For MgS (rock salt), the thickness of a film with (001) faces was sought at which the mean nearest-neighbour distance equals 2.553 Å, within 0.001 Å. The answer was obtained from PBEsol calculations in GPAW. Calculations are restricted to the settings 7.8, 10.4, 12.9 and 15.5 Å, and no others can be run.

A first run was made at 7.8 Å and gave 2.544 Å. Since the first run already used an extreme setting and its value came out too low, the search could only continue in one direction. The next run was made at 10.4 Å, which gave 2.549 Å.

Going further in the same direction, a run at 15.5 Å was made, giving 2.559 Å. As the target is bracketed by the runs at 10.4 Å and 15.5 Å, a run at 12.9 Å, between them, followed and gave 2.553 Å. This agrees with the target of 2.553 Å within the tolerance. In total, four runs were made.